In this section I try to find which of 10 crystals of space group I4/mcm has an effective electron mass of 0.30 mₑ to within 0.02 mₑ, calculating the effective electron mass of one candidate after another with PBEsol in VASP 6.6.1. From earlier calculations, the minimum direct gap is available for every candidate, as shown in the following table.

| candidate | minimum direct gap (eV) |
|---|---|
| KInSe2 | 1.737 |
| Cs3CdCl5 | 3.554 |
| AlTlF4 | 4.117 |
| KInTe2 | 1.137 |
| Ba3SnS5 | 1.578 |
| SrHfO3 | 4.147 |
| SrZrO3 | 3.732 |
| CaZrO3 | 3.715 |
| GaTlS2 | 0.494 |
| MgZrO3 | 2.001 |

For crystals of space group I4/mcm, earlier results indicate that a larger minimum direct gap usually goes together with a larger effective electron mass. This helped in deciding which candidate to try. I started with CaZrO3, and its effective electron mass comes out as 0.87 mₑ. The value is above the target, so the search moves to a candidate with a smaller minimum direct gap. This is GaTlS2, whose minimum direct gap is 0.494 eV, and it gives 0.31 mₑ. Since this result lies within the tolerance, this crystal is the one being looked for, and the search was complete after two runs.